The question is at which share of As replaced by P the maximum zone-centre vibration frequency of AlInAs2 (P-4m2) reaches 383 cm⁻¹, within 3 cm⁻¹. Calculations with PBE in the unnamed plane-wave code provide the answer. Calculations are available only at 0, 25, 50, 75 and 100 %, so the search is confined to these settings.

At 75 %, the initial run yields 392 cm⁻¹.

The result lies above the target. To find out which way to go, a further run at 50 % was performed, which gives 384 cm⁻¹.

This lies within the tolerance, and the search ended there.